At which strain along [100] under uniaxial stress does the volume per atom of ScAlO3 (C2/m) reach 10.82 Å³, within 0.01 Å³? We answer this with rigid-ion Morse calculations in LAMMPS 22 Jul 2025. Calculations can be done at -2.25, -1.5, -0.75 and 0 % only, which sets the resolution of the answer.

We start at −0.75 % and obtain 10.86 Å³. The value so far is too high. Since stretching a crystal usually gives it more volume, the next run moves to −2.25 %. It gives 10.79 Å³. A linear estimate from the last two runs puts the target near −1.61 %. We run at −1.5 %, the closest available setting, and obtain 10.83 Å³. The result is close enough to 10.82 Å³, and no further runs are needed.